Searching crystals of four elements for a given effective electron mass

Using RPBE calculations in VASP, one crystal at a time, we look among 15 crystals of four elements for an effective electron mass of 0.576 mₑ, within 0.030 mₑ. The crystal structures used here had been relaxed beforehand with another method, PBE.

Earlier calculations give the band gap of each candidate, as listed in the table below.

```
candidate     structure  band gap (eV)
YScInN3            Cmmm          0.495
KLiNb2O6            R3m          1.085
Cs3Rb2Ca2As3       Imm2          0.337
Al2Ga6P7N            Pm          0.827
AlInCdO4            R3m          1.056
YScInN3            Cmcm          0.990
Ca2HfSnO6          Amm2          3.132
Ba2ZrSnO6         Fm-3m          3.745
BaZr2PbO6          Pmm2          3.373
Cs4RbCa2As3      I4/mmm          0.414
Hf2SiSnO8          Pmm2          3.447
YSc2Al2N5           R3m          0.406
ZrHfGe2O8         I-4m2          4.059
AlGaIn2O6            R3          2.051
Na2Bi2TeS3           Cm          1.211
```

Among crystals of four elements, earlier results show that a larger band gap mostly goes with a larger effective electron mass. This trend helps us decide which candidate to try next. First we calculate Al2Ga6P7N and obtain an effective electron mass of 0.168 mₑ. That falls short, so we pick a candidate with a larger band gap, namely AlGaIn2O6 (2.051 eV), which yields 0.222 mₑ. We are below the target and therefore move to a larger band gap. For Ca2HfSnO6, at 3.132 eV, we find 0.379 mₑ. Since the result is too low, we choose Hf2SiSnO8, whose band gap of 3.447 eV is larger. The calculation gives 0.937 mₑ. From a linear estimate through the last two results, the target should lie at a band gap near 3.243 eV. Of the candidates still open, BaZr2PbO6 at 3.373 eV is nearest. It gives 0.699 mₑ. Having completed five runs, we can state the outcome of the exercise. The rule of the search, read against the results obtained, requires a band gap between 3.132 eV and 3.373 eV if the crystal is to reach 0.576 mₑ. Since none of the remaining candidates has a band gap in that range, the search stops here without a match, the nearest result being 0.699 mₑ for BaZr2PbO6.